The aim of this search is to find the share of P replaced by Sb at which the Young's modulus of LaP (rock salt) reaches 85.58 GPa, within 2.00 GPa. The question is answered with PBEsol calculations in VASP 6.6.1. Runs can be carried out only at 0, 25, 50, 75 and 100 %, so the answer has to be found among these settings.

The first calculation, at 50 %, gives 93.84 GPa.

Because the result is too high and a single run cannot reveal the direction to take, a further calculation follows at 75 %. It gives 85.68 GPa. This is close enough to the target to end the search, which took two runs in total.